Searching among films with (10-10) faces for a given ionisation energy

Task: among 14 films with (10-10) faces, find one with an ionisation energy of 6.156 eV ± 0.100 eV. Each candidate is calculated separately with PBEsol in Quantum ESPRESSO.

The band gap of each candidate is known from earlier calculations:

| candidate | crystal structure | film | band gap (eV) |
|---|---|---|---|
| Sc2GaInO6(10-10) | P-3m1 | 8.7 Å | 2.0 |
| GaSb(10-10) | wurtzite | 7.5 Å | 0.5 |
| Sr4Se3S(10-10) | R-3m | 6.3 Å | 1.1 |
| SrNiO3(10-10) | P6_3mc | 18.5 Å | 1.1 |
| Pb3SeS2(10-10) | P-3m1 | 14.6 Å | 0.7 |
| Sn2PbSe2S(10-10) | P-3m1 | 7.3 Å | 0.5 |
| ScAl3In2N6(10-10) | P31m | 9.8 Å | 1.6 |
| MgZn5O6(10-10) | P31m | 4.9 Å | 1.9 |
| MgZn3Cd2S6(10-10) | P31m | 5.9 Å | 2.5 |
| K2GeF6(10-10) | P-3m1 | 4.9 Å | 5.9 |
| KMgSb(10-10) | P6_3mc | 4.2 Å | 0.9 |
| ScGa2N3(10-10) | – | 8 Å, Sc at the surface | 1.5 |
| Ga3As2P(10-10) | P6_3mc | 6.8 Å | 1.1 |
| BeO(10-10) | wurtzite | 7.0 Å | 5.7 |

Earlier results for films with (10-10) faces show that those with a larger band gap mostly have a higher ionisation energy. This guides the choice of candidates.

We start with Sr4Se3S(10-10) and obtain 4.261 eV.

Below the target. Next is MgZn3Cd2S6(10-10), whose band gap is larger at 2.5 eV, with a result of 6.214 eV.

This crystal matches the target value 6.156 eV, so the search stops after two runs.